Here we search for the strain along [100] under uniaxial stress that gives KHf2BiO6 (Pmm2) a band gap of 3.441 eV, within 0.010 eV, using PBEsol in VASP. The choice is limited to -1.5, 0, +1.5 and +3 %, the only settings at which runs can be made.

At +1.5 %, the first result is 3.254 eV. That is too low, and one run does not show which way to go, so we try 0 %. It gives 3.345 eV. A straight line through the last two runs reaches the target at about -1.6 %. The nearest available setting is -1.5 %, which gives 3.442 eV. That is close enough to 3.441 eV, so we stop.

The runs described above appear below in the same order as they were made.

| strain (%) | band gap (eV) |
|---|---|
| 1.5 | 3.254 |
| 0 | 3.345 |
| -1.5 | 3.442 |